The target was a mean nearest-neighbour distance of 2.734 Å for ScTeCl (single layer), within 0.001 Å, reached by varying the biaxial strain in its plane. The calculations used PBEsol in GPAW. Runs were possible only at 0, +1, +2 and +3 %.

Run 1 was made at 0 % and gave 2.705 Å.

It is known that stretching a crystal usually moves its atoms apart. Because the current value was too low, +2 % was chosen next. It gave 2.724 Å.

A straight line through the two latest runs gave about +3.1 % for the target, so the next run was at +3 %, the closest available. It gave 2.734 Å.

This was close enough to 2.734 Å to end the search. In total it took three runs.